For SnS2 (CdI2 type), we seek the number of layers giving a minimum direct gap of 2.18 eV, with a tolerance of 0.01 eV, from r2SCAN+D3(BJ) calculations carried out in VASP. Prior to these calculations, the structures were relaxed with PBE+D3(BJ). Calculations are available only at 1, 2, 3 and 5 layers.

At 2 layers, the first calculation yields 2.08 eV. With the value too low and only one point available, the direction is unclear. A second run at 1 layer gives 2.18 eV. The target of 2.18 eV is thus met within the tolerance, and the search stops here.